The question is this. At which biaxial strain in the (001) plane does the volume per atom of Ti2Ta3NbC6 (Pm) reach 11.23 Å³, within 0.01 Å³? We answer it with calculations using SevenNet-l3i5 in SevenNet. Only a fixed set of settings can be run: 0, +0.75, +1.5 and +2.25 %.

The first run, at 0 %, gives 10.94 Å³. Here the result is too low. Since stretching a crystal usually gives it more volume, we can tell where to look rather than guess. The next run uses +1.5 %, and it yields 11.13 Å³. A straight line through the last two runs reaches the target at about +2.29 %. The nearest available setting is +2.25 %, which gives 11.23 Å³. This is within the tolerance of the target, so the search ends after three runs.

The runs described so far are gathered below. Each row is one run, listed in the order in which it was made.

| strain (%) | volume per atom (Å³) |
|---|---|
| 0 | 10.94 |
| 1.5 | 11.13 |
| 2.25 | 11.23 |